The task is to find a maximum zone-centre phonon frequency without LO shift of 410 cm⁻¹, within 10 cm⁻¹, among 11 crystals that contain phosphorus. Candidates are calculated one at a time using PET-MAD-S 1.6 in UPET. The following table gives the known mean atomic mass for all candidates.

```
candidate,mean atomic mass (u)
GaCuPCl (R3m),50
YSc2InP4 (I4/mmm),52
Pb2AsPS6 (C2/m),71
AlGa2As2P (P3m1),58
Hg2GeSnSb3P (P1),124
BaLi4P2 (I4_1/amd),32
GaInSbP (Pmm2),84
Al8GaInP10 (Cm),36
Al3SbPN (P3m1),41
Ta2Nb4AsP5 (Cm),80
Ca3PF3 (Pm-3m),30
```

The choice is guided by earlier results for crystals that contain phosphorus: where the mean atomic mass is higher, the maximum zone-centre phonon frequency without LO shift is mostly lower.

We begin with Ta2Nb4AsP5, which gives 389 cm⁻¹. Since the value is below the target, we turn to AlGa2As2P, with a lower mean atomic mass of 58 u. It returns 403 cm⁻¹. The result is close enough to 410 cm⁻¹, and this crystal completes the search.